Elastic constant C12 across crystals that contain nickel: locating a wanted value

We look for a crystal among 11 crystals that contain nickel with an elastic constant C12 of 102 GPa, to within 5 GPa. Each candidate is calculated separately, using PBEsol in GPAW 26.7.0. We start from the formation energy of the candidates, taken from earlier calculations and collected in the table below.

| candidate | formation energy (eV/atom) |
|---|---|
| Al2GaNi2 (P3m1) | -0.57 |
| Ni2AgGe (Heusler) | -0.05 |
| TaNiSi (half-Heusler) | -0.38 |
| NiSe (NiAs type) | -0.29 |
| NiCu3 (Cu3Au type) | 0.02 |
| CsRbNiF6 (F-43m) | -2.22 |
| CoNi3 (Cu3Au type) | 0.01 |
| Ni3Cu (Cu3Au type) | 0.04 |
| SrNiO2 (P4/mmm) | -1.81 |
| YNiBi (half-Heusler) | -0.75 |
| Al2Ni (antifluorite) | -0.44 |

In earlier results for crystals that contain nickel, the elastic constant C12 has mostly been higher where the formation energy is higher, so the formation energy serves as a guide for picking candidates.

For the first candidate, NiCu3, the calculation gives 169 GPa. The target lies below this result, so the search continues with YNiBi, which has a lower formation energy of -0.75 eV/atom. It yields 43 GPa. Fitting a straight line to the last two results places the target at a formation energy of about -0.39 eV/atom. TaNiSi, at -0.38 eV/atom, is the closest of those left, and its result is 151 GPa. From a straight line through the last two points, the target should lie near a formation energy of -0.55 eV/atom. Among the remaining candidates, Al2GaNi2 (-0.57 eV/atom) is closest, and it yields 99 GPa. Its result is within the tolerance, so the search stops here with this crystal as the answer.